This search covers 12 crystals of three elements. The target is a shear modulus of 93.47 GPa, within 3.00 GPa. GAM calculations in VASP are run for one candidate at a time.

Earlier calculations give the mean nearest-neighbour distance for every candidate. The following table lists them.

```
candidate,structure,mean nearest-neighbour distance (Å)
SrB2C2,I4/mcm,1.82
Al2NiRh,Heusler,2.56
SrRhAs,P6_3/mmc,2.76
Be3CuS4,P-43m,2.16
AgPN2,I-42d,1.86
SrCa2Te3,P-3m1,3.29
Al2NiAg,Heusler,2.65
SrIrAs,P6_3/mmc,2.75
TaAl3Ni2,P4/mmm,2.55
Mg4Se3S,P-43m,2.54
Al2CoNi,Heusler,2.49
IrGeP,Pmn2_1,2.34
```

For crystals of three elements, earlier results link the mean nearest-neighbour distance and the shear modulus. Where the mean nearest-neighbour distance is larger, the shear modulus is mostly lower. This guides the selection.

The first candidate is Al2NiRh. Its shear modulus comes out as 66.04 GPa. The value is below the target. The next candidate needs a smaller mean nearest-neighbour distance. Be3CuS4 has 2.16 Å and gives 27.51 GPa. The result for Be3CuS4 moved away from the target, against the rule of thumb. So mean nearest-neighbour distance is not all that counts. Since the value falls short of the target, a candidate with a smaller mean nearest-neighbour distance is chosen, namely SrB2C2 (1.82 Å). The calculation yields 92.35 GPa. This crystal meets the requirement. The search ends after three runs.